**Searching crystals that contain tungsten for a target minimum direct gap**

The goal is to find, among 14 crystals that contain tungsten, one with a minimum direct gap of 1.99 eV ± 0.03 eV. Each candidate is calculated with HSE06 in the unnamed code. Structures come from an earlier relaxation with r2SCAN+rVV10.

The table below lists the known mean atomic mass for every candidate.

```
candidate          mean atomic mass (u)
WMoSeS3 (Pm)                         76
W3Te5Se (Cm)                        141
WMoTe4 (Cmm2)                       132
W4Te5S3 (Cm)                        122
Ag2WSe4 (I-42m)                     102
W3Te5O (Cm)                         134
WSe2 (P6_3/mmc)                     114
WMoTe4 (Cm)                         132
WTe2 (R3m)                          146
W3Te5S (Cm)                         136
WSe2 (R3m)                          114
WTe2 (P6_3/mmc)                     146
W4Te3Se3S2 (P3m1)                   118
WS2 (P6_3/mmc)                       83
```

In earlier results for crystals that contain tungsten, the minimum direct gap is mostly smaller where the mean atomic mass is higher. The search relies on this within these crystals.

First, W4Te3Se3S2 is calculated, giving a minimum direct gap of 0.28 eV. Since the value is too low, we choose WMoSeS3, whose mean atomic mass is lower at 76 u. The result is 2.00 eV. It is the crystal that was looked for, found after two runs.